We search 12 crystals that contain cobalt for a formation energy of −0.424 eV/atom, within 0.040 eV/atom, calculating one candidate at a time with MACE-MPA-0 in MACE 0.3.16. Earlier calculations provide the volume per atom for each of the candidates, which we collect in the table below.

| candidate | volume per atom (Å³) |
|---|---|
| MnCoS2 (R-3m) | 14.849 |
| CoCu (WC type) | 11.439 |
| Al2CoCu3 (P4mm) | 12.260 |
| Hf2Co3Si3Ge (Amm2) | 14.094 |
| ZnCo3NiCu3 (P-6m2) | 11.586 |
| Hf2CoNi3Si4 (C222) | 13.606 |
| MnCoNiRu (Pmmm) | 12.058 |
| CoNiSi4 (P4/nmm) | 13.185 |
| La2TiCoS6 (P4/mmm) | 19.790 |
| Co2C (Pnnm) | 9.151 |
| CoCuAgRh (P1) | 13.978 |
| CoNi6Pt (P4/mmm) | 11.616 |

For crystals that contain cobalt, earlier results indicate that the volume per atom and the formation energy mostly move in opposite directions, with a larger volume per atom going with a lower formation energy. We let this guide the search.

For the first candidate, Co2C, the calculation gives 0.112 eV/atom. Since the result is above the target, we turn to a crystal with a larger volume per atom, namely Al2CoCu3 (12.260 Å³). It gives −0.218 eV/atom. The linear estimate from the last two results is a volume per atom of roughly 14.201 Å³. Among those left, Hf2Co3Si3Ge, at 14.094 Å³, is nearest, and its calculation gives −0.496 eV/atom. A straight line through the last two results puts the target at a volume per atom of about 13.619 Å³. Of the candidates left, Hf2CoNi3Si4 comes nearest with 13.606 Å³, and it gives −0.766 eV/atom. The result for Hf2CoNi3Si4 does not follow the expected trend and lies further from the target. So the volume per atom is not all that counts, and the search goes on. Since the result is below the target, we turn to a crystal with a smaller volume per atom, namely CoNiSi4 (13.185 Å³). It gives −0.435 eV/atom. We have therefore found the crystal in question and can stop here.